### Finding the biaxial strain in the (10-10) plane that gives InP (wurtzite) the band gap I want

Which biaxial strain in the (10-10) plane brings the band gap of InP (wurtzite) to 0.50 eV, within 0.01 eV, can be answered with vdW-DF3-opt2 calculations in Quantum ESPRESSO 7.5, and that is what was done here. Before these calculations, all structures had been relaxed with HSE06. The calculations can only be done at -2.4, -1.6, -0.8 and 0 %, not at values in between.

At −2.4 %, the first result is 0.59 eV.

The first run used the setting at the very end of the range, and its result was too high, so the search continued with the settings on the only side left, beginning with −0.8 %. It gave 0.53 eV.

A linear estimate from the last two results points to roughly 0.00 %. Running at 0 %, the nearest setting to that, gives 0.50 eV.

This is close enough to the target of 0.50 eV, and the search ends after three runs.